Among 14 crystals that contain arsenic, we look for one whose volume per atom equals 26.60 Å³ within 0.20 Å³. SIESTA calculates the volume per atom at the vdW-DF-C09 level for one candidate at a time.

The following table gives the mean atomic mass of every candidate.

```
candidate          mean atomic mass (u)
Mg3As2 (P-3m1)                       45
AlBAs2 (P-6m2)                       47
Lu2VAsS8 (I-4m2)                     61
K4AgAuSbAs (Cm)                      82
GaAs (wurtzite)                      72
Ga7InAs3P5 (Cm)                      61
Ga2InSbAs2 (P3m1)                    88
AlBAs2 (C2/m)                        47
Ga4SbAs3 (Amm2)                      78
Al4SbAs3 (Amm2)                      57
In5As2P3 (R3m)                       82
GaInAsP (Cm)                         73
Ag3AsSe4 (I-42m)                     89
Al6SbAsP4 (C222)                     40
```

Among crystals that contain arsenic, those with a higher mean atomic mass mostly have a larger volume per atom, according to earlier results. We use this to choose the next candidate. We start with Al4SbAs3, which gives 24.81 Å³. That is too low, so the next candidate has a higher mean atomic mass: GaAs, at 72 u. It gives 23.37 Å³. Against expectation, GaAs shifts the result away from the target. We conclude that mean atomic mass alone does not control it and continue. To raise the value, we pick a crystal with a higher mean atomic mass, Ag3AsSe4 at 89 u. It gives 26.54 Å³. This crystal meets the target of 26.60 Å³, so the search ends after three runs.